# Selection among films with (10-11) faces that contain oxygen by electron affinity

Which of 9 films with (10-11) faces that contain oxygen has an electron affinity of 5.4 eV, within 0.1 eV, is determined by calculating the electron affinity of one candidate at a time with HSE06 in the unnamed plane-wave code. Earlier calculations give the following values of mean nearest-neighbour distance for the candidates.

```
candidate	crystal structure	film	mean nearest-neighbour distance (Å)
GeO2(10-11)	P3_121	6.9 Å	1.702
Sc6TeO12(10-11)	R-3	11.8 Å	1.952
CaSnO3(10-11)	R-3	4.5 Å	2.105
TiZnO3(10-11)	R-3	16.7 Å	1.873
ZrGe2O6(10-11)	P-31m	12.4 Å	1.863
CoAs2O6(10-11)	P-31m	6.1 Å	1.793
ZnGeO3(10-11)	R-3	16.5 Å	1.853
MgGeO3(10-11)	R-3	4.1 Å	1.885
SrTa2O6(10-11)	P-31m	10.4 Å	1.967
```

The selection relies on a trend seen in earlier results for films with (10-11) faces that contain oxygen: a larger mean nearest-neighbour distance mostly accompanies a smaller electron affinity. The search begins with ZrGe2O6(10-11), which gives 3.2 eV. Since the value falls short of the target, the search moves to a smaller mean nearest-neighbour distance and takes GeO2(10-11) (1.702 Å). Its result is 5.4 eV. The value is within the tolerance of the target, so this is the crystal that was looked for, and two runs were needed.